## Density as a selection criterion for crystals of two elements

The 13 crystals of two elements considered here are calculated one at a time with PBEsol in GPAW 26.7.0, until one gives a density of 11.62 g/cm³ within 0.20 g/cm³. The candidates and their known mean atomic masses are listed here.

```
candidate           mean atomic mass (u)
MoSb2 (Pnnm)                       113.2
Zr3C (R-3c)                         71.4
Mn3Fe4 (R-3m)                       55.5
RhSn (P2_13)                       110.8
SrNi5 (P6/mmm)                      63.5
Li3Mg (Fm-3m)                       11.3
Ti3N2 (R-3c)                        34.3
NbP (rock salt)                     61.9
AgSe (rock salt)                    93.4
RhTe2 (Pa-3)                       119.4
Mn3Ga (Cu3Au type)                  58.6
ZnHg (WC type)                     133.0
NbN (NiAs type)                     53.5
```

Earlier results for crystals of two elements show that those with a higher mean atomic mass mostly have a higher density. This guides the choice of candidate.

1. Mn3Ga is taken first. Its density is 8.37 g/cm³.
2. The result falls short of the target. The next candidate is therefore AgSe, whose mean atomic mass is higher at 93.4 u, and it yields 7.87 g/cm³.
3. AgSe does not follow the expected tendency: its result moves away from the target, so factors other than the mean atomic mass play a part. With the result below the target, RhTe2 follows, having a mean atomic mass of 119.4 u, which is higher. Its result is 8.96 g/cm³.
4. The value lies below the target, so ZnHg, whose mean atomic mass of 133.0 u is higher, is calculated next, giving 11.66 g/cm³.

With the target of 11.62 g/cm³ met within the tolerance, the search ends here, after four runs, with this crystal.